## Mo (bcc): finding the strain along [001] under uniaxial stress for a given transverse strain

For Mo (bcc), which strain along [001] under uniaxial stress gives a transverse strain of 0.6 %, within 0.1 %? Each run is a PBEsol calculation in Quantum ESPRESSO. The set of possible settings is fixed. It consists of -2.4, -1.2, +1.2 and +2.4 %.

First run: +2.4 %, giving -0.6 %. Because a crystal that is stretched in one direction usually shrinks across it and the current value is too low, the next setting to try is +1.2 %. This yields -0.3 %. From the last two runs, a straight line puts the target at about -2.4 %. At -2.4 % the value is 0.6 %. The tolerance is met. The search stops here.